Among 13 crystals of space group Cmmm, we seek one whose longitudinal speed of sound is 5.533 km/s within 0.200 km/s, calculating candidates one by one with PET-OMAD-S in UPET 0.3.1. The following table lists the known mean atomic mass of all candidates.

```
candidate  mean atomic mass (u)
Si3SnO8                      28
HfNbAl6                      54
Ti2TaRu3                     97
ScWO4                        49
W2MoSe9                      98
HfNb7N8                      59
SrZn4Cu                      69
ZrNb7N8                      53
SrCaRu4P4                    66
Zr4C3O                       52
WSi3O8                       33
TiNb7N8                      51
WMo                         140
```

Among crystals of space group Cmmm, a higher mean atomic mass has generally gone together with a lower longitudinal speed of sound in earlier results. The search makes use of this.

1. Starting with ZrNb7N8, one obtains a longitudinal speed of sound of 7.634 km/s.
2. To lower the result, a candidate with a higher mean atomic mass is needed, and Ti2TaRu3 (97 u) is calculated next, giving 5.600 km/s.

The target of 5.533 km/s is matched to within the tolerance, and the search among the crystals stops here.